Biaxial strain in the (001) plane needed for a chosen density in Li6HS2I (C2)

We look for the biaxial strain in the (001) plane at which Li6HS2I (C2) has a density of 2.22 g/cm³. A deviation of up to 0.01 g/cm³ is accepted. Each run is a PBEsol+D3 calculation with SIESTA 5.4.2. Only the settings -3, -1.5, 0, +1.5 and +3 % are available for runs.

Run 1 is at 0 % and gives 2.25 g/cm³. The search stands at a value that is too high. It is known that stretching a crystal usually lowers its density. Following that, the next setting is +3 %. It gives 2.18 g/cm³.

A straight line through the last two points hits the target near +1.3 %. Running at +1.5 %, the closest setting, gives 2.22 g/cm³. That is within the tolerance of the target. The search ends here.